A search was undertaken among 9 crystals that contain iodine for a maximum zone-centre phonon frequency without LO shift of 254 cm⁻¹, within 10 cm⁻¹. Candidates are treated individually, with optB88-vdW in SIESTA. The table below records the mean nearest-neighbour distance of the candidates, taken from earlier calculations.

```
candidate  structure  mean nearest-neighbour distance (Å)
Cd2AsI           R3m                               2.6911
BaI2            R-3m                               3.4691
Mg4PI5         P-62m                               2.6996
K2MgI4        I4/mmm                               3.0257
MgHgI4         P-4m2                               2.8221
PbI2            R-3m                               3.2800
HfIN            R-3m                               2.4587
BaIF          P4/nmm                               3.0096
MgI2       CdI2 type                               2.9623
```

Within crystals that contain iodine, earlier results suggest that the maximum zone-centre phonon frequency without LO shift is mostly lower where the mean nearest-neighbour distance is larger. The candidates are chosen with this in mind. The search started from BaI2, for which the calculated maximum zone-centre phonon frequency without LO shift is 114 cm⁻¹. As the value is too low, the search moved to a smaller mean nearest-neighbour distance, taking PbI2 (3.2800 Å). The outcome was 126 cm⁻¹. The result lies below the target. Accordingly, BaIF was selected, whose mean nearest-neighbour distance of 3.0096 Å is smaller. Its calculation yielded 251 cm⁻¹. This identifies the crystal sought, and no further candidates need to be examined.